The question addressed here is at which pressure the band gap of AuCl3 (P2_1/c) reaches 1.094 eV, within 0.005 eV, and calculations with GPAW at the PBEsol+D3(BJ) level are used to answer it. The structures had been optimised beforehand with r2SCAN+D3(BJ), a different method from that of the present calculations. In practice this question can only be addressed at 0, 2, 4 and 8 GPa, since these are the only settings at which runs are possible.

At 2 GPa, the initial calculation yields 1.085 eV. The result falls short of the target, but one run alone does not reveal which way to move, so a further calculation at 0 GPa follows and gives 1.110 eV. The search thus closed without success. Between the adjacent settings 0 GPa and 2 GPa the result passes through the target of 1.094 eV, yet neither of them lies within the tolerance. The nearer is 2 GPa, which gives 1.085 eV, and linear interpolation between the two results points to a setting of about 1.3 GPa.